# The biaxial strain in the (001) plane required for a chosen density in BaCaMg4As4 (P2/m)

Find the biaxial strain in the (001) plane for which the density of BaCaMg4As4 (P2/m) is 3.931 g/cm³, to within 0.007 g/cm³. The density comes from PBEsol calculations in SIESTA. The available settings are -2.4, -1.6, -0.8 and 0 %. There are no runs at any other setting.

The first calculation, at 0 %, yields 3.801 g/cm³. We know that stretching a crystal usually lowers its density. With the current value too low, that points to -0.8 %, and the run there gives 3.844 g/cm³. Draw a straight line through the last two points: it hits the target near -2.42 %. We take -2.4 %, the closest setting, and get 3.932 g/cm³. Inside the tolerance. The search finishes after three runs.

The table below repeats each run from the text above, in chronological order.

```
strain (%)  density (g/cm³)
0                     3.801
-0.8                  3.844
-2.4                  3.932
```